### Tuning the minimum direct gap of K4PbI6 (Pbam) through the strain along [001] under uniaxial stress

The task is to find the strain along [001] under uniaxial stress at which K4PbI6 (Pbam) has a minimum direct gap of 2.998 eV, to within 0.005 eV, using calculations with PBEsol in VASP. For this task, the runs have been set up at 0, +1, +2 and +3 % and at no other settings.

The first calculation, at 0 %, yields 3.062 eV. Since the first run already sat at an end of the range and came out too high, the search can only move the other way. +1 % gives 3.028 eV.

The linear estimate based on the last two runs is about +1.9 %. Since +2 % is the nearest setting we have, we run there and find 2.995 eV. This meets the target of 2.998 eV within the tolerance, and the search is complete.

Taken together, the calculations above make up the following list of runs, given in chronological order.

| strain (%) | minimum direct gap (eV) |
|---|---|
| 0 | 3.062 |
| 1 | 3.028 |
| 2 | 2.995 |